We have 10 crystals of space group Cm. We want one with a transverse speed of sound of 3.358 km/s, give or take 0.100 km/s. Each candidate is calculated in turn, using MACE-MPA-0 in MACE 0.3.16. Before we start, here is the volume per atom of each candidate, taken from earlier calculations.

| candidate | volume per atom (Å³) |
|---|---|
| Al4Ni3 | 13.06 |
| VSb3N5 | 16.18 |
| Si4Ge4SnPb3 | 27.14 |
| TiTaNb5N7 | 10.80 |
| BiSb3Te4Se2 | 33.47 |
| TiSiN2O | 13.20 |
| MgCd2CoO4 | 14.55 |
| HfCrCN | 10.00 |
| YSc2In3N6 | 12.84 |
| Cs4TeSe5 | 41.86 |

Here a rule from crystals of space group Cm helps. As the volume per atom goes up, the transverse speed of sound mostly goes down in these crystals. We choose accordingly.

We begin with Al4Ni3. Its calculated transverse speed of sound is 3.148 km/s.

With the result below the target, the search moved to TiTaNb5N7, whose volume per atom is smaller at 10.80 Å³, and obtained 3.018 km/s.

TiTaNb5N7 did not behave as the rule of thumb predicts. Its result lies further from the target. So more than the volume per atom is at play. On to the next step. Since the value is too low, a crystal with a smaller volume per atom is chosen next. This is HfCrCN, with 10.00 Å³, and it gives 3.376 km/s.

This crystal is the one we were looking for.